Calculations with PBE in VASP 6.6.1 were used to find the biaxial strain in the (001) plane that brings the mean nearest-neighbour distance of MnAl6 (Cmcm) to 2.522 Å within 0.001 Å. Within this data set, the setting takes the values 0, +0.75, +1.5 and +2.25 % only.

The initial calculation at 0 % yields 2.503 Å.

The result is too low. The side of the next step is fixed by the fact that stretching a crystal usually moves its atoms apart, and the run at +0.75 % gave 2.509 Å.

A linear estimate based on the last two runs gives about +2.38 %. Of the available settings, +2.25 % is closest. It yields 2.522 Å.

The deviation from the target of 2.522 Å is within the tolerance, and the search ends after three runs.

The following table lists all runs in chronological order.

| strain (%) | mean nearest-neighbour distance (Å) |
|---|---|
| 0 | 2.503 |
| 0.75 | 2.509 |
| 2.25 | 2.522 |